The aim is to find the number of layers at which the minimum direct gap of CdH2O2 (P-3m1) reaches 2.522 eV, within 0.020 eV. Calculations with r2SCAN in VASP are used to answer this. All structures used here had first been relaxed with r2SCAN+rVV10. At settings other than 1, 2, 3 and 4 layers, no runs could be done.

Starting at 1 layer gives a value of 2.883 eV. With the first run at the limit of the range and its value too high, only the settings on the far side were left to try. 2 layers came next and gave 2.619 eV. The last step went the right way but not far enough, so the next run is at 3 layers, further on. It gives 2.509 eV. With 2.509 eV at 3 layers, the target is met after three runs.

The runs described so far are summarised below in the order in which they were made.

| layers | minimum direct gap (eV) |
|---|---|
| 1 | 2.883 |
| 2 | 2.619 |
| 3 | 2.509 |